The question was at which share of As replaced by Sb the mean nearest-neighbour distance of Ga5As3N2 (C2) would reach 2.171 Å, within 0.003 Å. Calculations with MACE-MPA-0 in MACE 0.3.16 were used to answer it. Only the settings 0, 33.3, 66.7 and 100 % were open to calculation.

The value obtained in the first run, at 0 %, was 2.155 Å. A value that was too low came from the first run, which had used the outermost setting. This left settings on a single side, and the run with 66.7 % that came next gave 2.187 Å. A straight line through the two most recent runs met the target at roughly 33 %. Since 33.3 % was the nearest available setting, it was taken next. It gave 2.170 Å. It fell within the tolerance, so the search stopped at this point.